# Finding the biaxial strain in the (111) plane that gives ZnS (zinc blende) a chosen volume per atom

Using PBEsol in Quantum ESPRESSO 7.5, we look for the biaxial strain in the (111) plane that brings the volume per atom of ZnS (zinc blende) to 19.168 Å³, with a tolerance of 0.020 Å³. The available settings are limited to -0.5, 0, +0.5 and +1 %.

The first calculation is done at -0.5 %. It comes out at 19.032 Å³.

Our current value is too low, and stretching a crystal usually gives it more volume. The search therefore moves to 0 %, which gives 19.160 Å³.

The result falls within the tolerance, so the search is finished after two runs.